The task is to find which of 13 crystals that contain tin has a volume per atom of 21.6 Å³, within 0.6 Å³. The volume per atom is computed with PET-OMAD-S in UPET 0.3.1, one candidate at a time. We already have the mean atomic mass for all candidates, as listed here.

```
candidate,structure,mean atomic mass (u)
Hf3SnO8,P-43m,65
GeSnC14,P-4m2,22
CdAg5Sn2,Pmm2,111
Sn4TeSeS6,R3m,73
LiGaSnS4,I-4,46
Si4Ge2SnC3,P3m1,41
Si2Ge3Sn6Pb,C2,99
Sn3N4,I-43d,59
Ca2GeSn,Amm2,68
CuAgAu4Sn6,R3,139
ZrSn3C4,P-43m,62
Si3Ge2Sn3,R3m,73
Si5Sn,Imm2,43
```

Among crystals that contain tin, a higher mean atomic mass has mostly gone with a larger volume per atom in earlier results, and this guides which candidate to try next. First up is Hf3SnO8, with a calculated volume per atom of 10.9 Å³. That is below the target, so the next candidate should have a higher mean atomic mass: CdAg5Sn2, whose mean atomic mass is 111 u. It gives 18.7 Å³. According to a straight line through the two most recent results, the target corresponds to a mean atomic mass of about 128 u. The candidate closest to this value is CuAgAu4Sn6, with 139 u, and it produces 21.8 Å³. That meets the requirement, and this crystal is the one the search was after. The search took three runs.